Among 9 crystals that contain cadmium, one with a formation energy of -1.18 eV/atom (tolerance 0.06 eV/atom) is sought. The formation energy is calculated candidate by candidate using vdW-DF-cx in SIESTA. For each candidate, the mean atomic mass is known in advance:

```json
[
  {"candidate": "MgCdSeS", "structure": "P3m1", "mean atomic mass (u)": 61.9},
  {"candidate": "Mg3Zn2CdO6", "structure": "Pm", "mean atomic mass (u)": 34.3},
  {"candidate": "CdSnO2", "structure": "P2_1/m", "mean atomic mass (u)": 65.8},
  {"candidate": "Zr10AlCd6Sn", "structure": "P-31m", "mean atomic mass (u)": 96.2},
  {"candidate": "Mg3Zn2Cd3S8", "structure": "C2/m", "mean atomic mass (u)": 49.8},
  {"candidate": "Na2MgCd", "structure": "P6_3/mmc", "mean atomic mass (u)": 45.7},
  {"candidate": "ZnCdSnO4", "structure": "Pmma", "mean atomic mass (u)": 51.5},
  {"candidate": "Cd6Mo", "structure": "Fm-3m", "mean atomic mass (u)": 110.1},
  {"candidate": "CdSnS2", "structure": "P4mm", "mean atomic mass (u)": 73.8}
]
```

The choice is guided by earlier results for crystals that contain cadmium: in these, the formation energy is mostly higher where the mean atomic mass is higher.

ZnCdSnO4 is tried first and gives -1.55 eV/atom. As the result is too low, the search moves to a higher mean atomic mass, choosing CdSnO2 (65.8 u). This gives -1.18 eV/atom. This crystal is therefore the one that was looked for, and no further candidates need checking.